Finding a crystal with a set work function among films with (110) faces that contain silver

I searched 9 films with (110) faces that contain silver for one with a work function of 3.06 eV, allowing 0.08 eV either way. The work function of each candidate came from a separate PBEsol calculation in the unnamed plane-wave code. The table below lists the mean nearest-neighbour distance for each candidate, as known from earlier calculations.

| candidate | crystal structure | film | mean nearest-neighbour distance (Å) |
|---|---|---|---|
| Al2CuAg(110) | Pmmm | 6.1 Å | 2.60 |
| SrZn2Ag(110) | P4/mmm | 12.1 Å | 2.79 |
| Zn2CdCu2AgPt2(110) | – | 9 Å, Cd at the surface | 2.59 |
| Sc5Cd2NiAg2(110) | – | 9 Å, Cd at the surface | 2.78 |
| Al2CoAg(110) | P4/mmm | 8.1 Å | 2.49 |
| TiTaAl2Ag4(110) | – | 8 Å, Ta at the surface | 2.67 |
| Sc5NiCu2Ag2(110) | – | 9 Å, Cu at the surface | 2.66 |
| Ag2O3(110) | Fdd2 | 4.0 Å | 1.98 |
| TaAgS3(110) | Cmcm | 13.0 Å | 2.44 |

Among films with (110) faces that contain silver, a larger mean nearest-neighbour distance has mostly gone with a smaller work function in earlier results. I used that to guide the choice.

The search begins with Zn2CdCu2AgPt2(110). Its work function is 4.71 eV. The result is above the target. I therefore moved to a crystal with a larger mean nearest-neighbour distance, namely SrZn2Ag(110) (2.79 Å), which gives 3.02 eV. This crystal is the answer, since its result is within the tolerance of the target.